The aim is to find the biaxial strain in its plane at which the maximum zone-centre phonon frequency without LO shift of GaInSe2 (single layer) reaches 253 cm⁻¹, to within 1 cm⁻¹. Calculations with PET-OMat-S in UPET 0.3.1 are used for this. No settings other than 0, +1.2, +2.4 and +4.8 % are available for calculation.

First run: 232 cm⁻¹ at +4.8 %. Because the opening run sat at an extreme of the range and fell short, the search can move in one direction only. +1.2 % is next and yields 248 cm⁻¹. From the last two runs, a linear estimate places the target at roughly +0.1 %. The run at 0 %, the nearest setting, yields 253 cm⁻¹. That is close enough to 253 cm⁻¹, and the search finishes here.